Here I look among 12 crystals with the wurtzite structure for one with a minimum direct gap of 4.163 eV within 0.300 eV, calculating each candidate in turn with TPSS in Quantum ESPRESSO. The geometries come from a prior relaxation with PBEsol.

The mean atomic mass of each candidate is already known and listed below.

```
candidate,mean atomic mass (u)
CuI,95.2
MgS,28.2
AlN,20.5
BN,12.4
CdS,72.2
ZnS,48.7
LiBr,43.4
CuBr,71.7
SiC,20.0
BeO,12.5
CuCl,49.5
BeS,20.5
```

I choose using a trend from earlier results for crystals with the wurtzite structure: where the mean atomic mass is higher, the minimum direct gap is mostly smaller.

First I calculate BN: 8.588 eV. Too high. I move to a higher mean atomic mass and choose CuCl (49.5 u), which gives 0.865 eV. I draw a straight line through the last two results. It meets the target at a mean atomic mass near 33.7 u, so I take MgS, with 28.2 u, and get 3.718 eV. The result is below the target. Next I try AlN, whose mean atomic mass is lower (20.5 u), and obtain 4.281 eV. This crystal meets the requirement, and the search ends.